**Biaxial strain in the (0001) plane required for a given band gap of AlGa2N3 (P3m1)**

For AlGa2N3 (P3m1), the biaxial strain in the (0001) plane is varied until the band gap equals 2.059 eV within 0.020 eV. Each run uses PBEsol in VASP 6.6.1. The available settings are restricted to 0, +1, +2 and +3 %.

At 0 %, the first calculation yields 2.303 eV. The first run used the outermost setting and gave a value that is too high. Only settings on one side remain, so the next run uses +1 %. It gives 2.228 eV. A straight line through the two latest results gives about +3.3 %. The nearest setting that can be used is +3 %. It gives 1.880 eV. A straight line through the last two runs reaches the target at about +2.0 %. The nearest available setting is +2 %, which gives 2.061 eV. That lies within the tolerance, so no further run is needed. Total: four runs.